Which of 10 crystals of three elements has a mean nearest-neighbour distance of 2.5525 Å, within 0.0400 Å? We calculate the mean nearest-neighbour distance one candidate at a time with PET-OMAD-S in UPET. We start from the mean atomic mass, already known for all candidates:

\begin{tabular}{lr}
\hline
candidate & mean atomic mass (u) \\
\hline
RuSiO4 (Cmmm) & 32 \\
TaNbW2 (Pm) & 160 \\
Ca2MgSe3 (P-3m1) & 57 \\
Al2BN3 (P3m1) & 18 \\
CaGa2P2 (P6\_3/mmc) & 48 \\
ZrTiSi2 (Cmmm) & 49 \\
TaNb2P3 (P-6m2) & 77 \\
AgB3P3 (Pm) & 33 \\
LiZnPt2 (P4/mmm) & 116 \\
HfNbSi2 (Pmmn) & 82 \\
\hline
\end{tabular}

Earlier results for crystals of three elements suggest a rule of thumb. If the mean atomic mass is higher, the mean nearest-neighbour distance is mostly larger as well, and this steers the search.

We begin with AgB3P3 and obtain a mean nearest-neighbour distance of 1.8337 Å. We need a higher result, so we take LiZnPt2, with a higher mean atomic mass of 116 u. The calculation gives 2.5630 Å. So this crystal is the one we look for, found after two runs.